# Ti3Ta5C4 (P3m1): finding the right biaxial strain in the (0001) plane for a target mean nearest-neighbour distance

We want the mean nearest-neighbour distance of Ti3Ta5C4 (P3m1) at 2.269 Å, within 0.001 Å, and need the biaxial strain in the (0001) plane that gets us there. Method: PET-OMat-S, program: UPET. The available settings are limited to -3, -2, -1 and 0 %, and the answer must be sought among these.

At 0 % the first run comes out at 2.294 Å. The value so far is too high. Since stretching a crystal usually moves its atoms apart, the next run uses -1 %, which gives 2.287 Å. A straight line through the last two runs hits the target at about -3.6 %. The nearest available setting is -3 %, which gives 2.269 Å. Close enough to 2.269 Å, so we're done.